### Finding the pressure that gives SnGeSiC (Pmm2) a target volume per atom

This search looks for the pressure at which SnGeSiC (Pmm2) reaches a volume per atom of 16.786 Å³, within 0.200 Å³. I ran the calculations with PET-OMat-S in UPET. The available settings are limited to 0, 5, 10 and 20 GPa, and I have no runs at any other value.

I started at 0 GPa and obtained 18.823 Å³. So far the result is too high. It is known that pressure lowers the volume per atom. On that basis I continued with 5 GPa, which gave 17.729 Å³. The linear estimate from the two latest runs is 9.3 GPa. Taking the nearest setting, 10 GPa, I obtained 16.902 Å³. The result lies within the tolerance of the target, so no further runs are needed.